The question here is at which biaxial strain in the (111) plane the density of CdS (zinc blende) reaches 4.98 g/cm³, to within 0.01 g/cm³. We answer it with Stillinger-Weber calculations in LAMMPS. Any answer must be taken from the settings that can actually be run, which are -2.25, -1.5, -0.75 and 0 %.

A first calculation at 0 % yields 4.83 g/cm³.

The current value is too low. It is known that stretching a crystal usually lowers its density, so −0.75 % is the sensible next step. The run at −0.75 % gives 4.89 g/cm³.

Right direction, not far enough: the next run goes on to −1.5 % and gives 4.94 g/cm³.

From a straight line through the last two runs, the target should lie near −2.10 %. A run at −2.25 %, the nearest setting on offer, gives 5.00 g/cm³.

None of the available settings is within the tolerance. The target, 4.98 g/cm³, falls between the results for −2.25 % and −1.5 %, and these two are neighbours. Of the two, −2.25 % is closer, with 5.00 g/cm³. Drawing a straight line between the two results gives about −2.00 % for the target.